### Which of the crystals of space group P3m1 comes closest to the wanted volume per atom

Among 11 crystals of space group P3m1, one is sought whose volume per atom equals 19.18 Å³ to within 0.50 Å³. Candidates are calculated one by one with PET-OMAD-S in UPET 0.3.1. The table gives the known mean atomic mass for every candidate.

| candidate | mean atomic mass (u) |
|---|---|
| MgZnBeTe3 | 80.2 |
| MgZn7O8 | 38.1 |
| ZnCd3Hg2Se5S | 102.6 |
| BeCd2Se3 | 78.5 |
| CdSnPbSe3 | 112.5 |
| Ga2SbAs3 | 81.0 |
| MgSn2O3 | 51.6 |
| AlGa2As3 | 65.2 |
| ZnCd2HgS4 | 77.4 |
| ZrSi3SnC3 | 41.3 |
| MgCd2Te2Se | 97.2 |

The choice is guided by earlier results for crystals of space group P3m1. In these, a higher mean atomic mass mostly accompanies a larger volume per atom.

For the first candidate, BeCd2Se3, the calculated volume per atom is 24.22 Å³. The result exceeds the target. The next candidate should have a lower mean atomic mass, and MgSn2O3, at 51.6 u, is chosen. It yields 19.10 Å³. This crystal fulfils the condition. The search ends after two runs.